**Finding the pressure that gives In6GeS (P-6m2) a chosen change in volume per atom**

The aim is to find the pressure at which In6GeS (P-6m2) has a change in volume per atom of −6.35 %, within 0.20 %. The runs use PBE in VASP 6.6.1. Calculations are available only at 0.5, 1, 1.5 and 2 GPa.

A first calculation at 1 GPa yields −3.49 %. The value is too high. With only one run, the direction is unclear. A run at 1.5 GPa gives −5.01 %. A linear estimate from the last two runs puts the target near 1.94 GPa. The closest setting is 2 GPa, which gives −6.41 %. The result lies within the tolerance. No further runs were needed.